Which of the films that contain selenium reaches the wanted ionisation energy

This search goes through 16 films that contain selenium until one reaches an ionisation energy of 6.8 eV within 0.1 eV. Calculations use HSE06@PBE in GPAW, one candidate at a time. Structure relaxation was done earlier, with PBEsol. Previous calculations provide the band gap of every candidate, as listed below.

| candidate | crystal structure | film | band gap (eV) |
|---|---|---|---|
| PbSe(110) | – | 9 Å, Pb at the surface | 1.6 |
| ZnHgSeS(11-20) | R3m | 6.1 Å | 2.2 |
| Zn3Se2S(100) | Cmc2_1 | 5.9 Å | 3.6 |
| CdPbSeS(11-20) | R3m | 8.1 Å | 1.9 |
| Zn2TeSe(11-20) | R3m | 6.2 Å | 2.4 |
| Tl3AsSe3(11-20) | R3m | 9.7 Å | 1.6 |
| Zn4TeSe2S(11-20) | P3m1 | 6.0 Å | 3.1 |
| Zn2HgSeS2(100) | Imm2 | 3.9 Å | 3.0 |
| Sn2PbTe2Se(11-20) | P3m1 | 6.6 Å | 0.7 |
| CsRbSe(100) | P4/nmm | 5.7 Å | 2.3 |
| ZrSe2(100) | Pca2_1 | 6.7 Å | 1.6 |
| ZnSe(110) | zinc blende | 4.0 Å | 3.4 |
| Ge2SnTe2Se(11-20) | P3m1 | 6.3 Å | 0.6 |
| MgSe(11-20) | wurtzite | 6.3 Å | 3.8 |
| SnPbSeS(11-20) | R3m | 8.4 Å | 1.4 |
| MgCdSeS(11-20) | – | 8 Å, Se at the surface | 3.0 |

Previous results for films that contain selenium show band gap and ionisation energy rising together in most cases, with a larger band gap usually paired with a higher ionisation energy. This guides the selection.

First, Sn2PbTe2Se(11-20) is calculated, giving an ionisation energy of 4.6 eV. Since the value is too low, we choose Zn2HgSeS2(100), whose band gap is larger at 3.0 eV. The result is 6.5 eV. The last two results, on a straight line, reach the target at a band gap of about 3.4 eV. We take ZnSe(110) (3.4 eV), the nearest remaining, and get 6.5 eV. Too low. The next candidate, Zn3Se2S(100), has a larger band gap of 3.6 eV and gives 6.8 eV. The search therefore ends here, with this crystal as the one sought.